**Tuning the density of HfO2 (Pca2_1) by strain along [100] under uniaxial stress**

The question is at which strain along [100] under uniaxial stress the density of HfO2 (Pca2_1) equals 10.15 g/cm³, to within 0.01 g/cm³. It is answered by PBE calculations carried out in VASP. Runs are available only at the following settings: 0, +1, +2 and +3 %.

The initial calculation at 0 % yields 10.35 g/cm³. Because stretching a crystal usually lowers its density, and the value obtained so far is too high, the search moves to +1 %. This run gives 10.29 g/cm³.

From a linear estimate the target lies at about +3.3 %. At +3 %, the nearest available setting, the value is 10.15 g/cm³. This meets the target: at +3 % the value is 10.15 g/cm³. The search used three runs.